### Finding a given band gap within crystals of three elements

Target: a band gap of 1.397 eV, within 0.200 eV. Candidates: 8 crystals of three elements. Method: PBE0@PBE in GPAW 26.7.0, one candidate per run. Before these calculations, all structures had been relaxed with PBEsol. Each candidate's mean atomic mass is known in advance and listed below.

```
candidate  structure  mean atomic mass (u)
Pb2TeS          R-3m                143.51
ZrSiO4      I4_1/amd                 30.55
Cs2SnBr6       Fm-3m                 95.99
ZnCd2S3       Cmc2_1                 64.40
Ga2SbP         P-4m2                 73.05
LiIO3           P6_3                 36.37
LiH2N            I-4                  5.74
SnSiO4          P321                 35.13
```

In earlier results for crystals of three elements, those with a higher mean atomic mass mostly have a smaller band gap. The choice of candidate follows this trend.

1. Candidate one is LiH2N, at 5.582 eV.
2. Since the result lies above the target, Cs2SnBr6 comes next, with a higher mean atomic mass of 95.99 u. Its value is 3.126 eV.
3. Above the target. Next is Pb2TeS, whose mean atomic mass is higher at 143.51 u, giving 1.370 eV.

That matches the target of 1.397 eV, so this is the crystal sought. The search ends after three runs.